Target lattice parameter c for Al7GaP4N4 (Pm): search over pressure

The pressure is sought at which Al7GaP4N4 (Pm) has a lattice parameter c of 11.517 Å, to within 0.010 Å. The lattice parameter c is calculated with PET-OMat-S using UPET. Calculations are available only at the following settings: 0, 2, 4 and 6 GPa.

Starting at 0 GPa, the calculation returns 11.537 Å. It is known that pressure usually shortens the lattice parameters. As the value was too high, the search moved to 2 GPa, and the result was 11.485 Å. The search ends without a match. The settings 0 GPa and 2 GPa are adjacent, and their results bracket the target of 11.517 Å, yet both fall outside the tolerance. The closest result, 11.537 Å, belongs to 0 GPa. A straight line between the two results meets the target at approximately 0.8 GPa.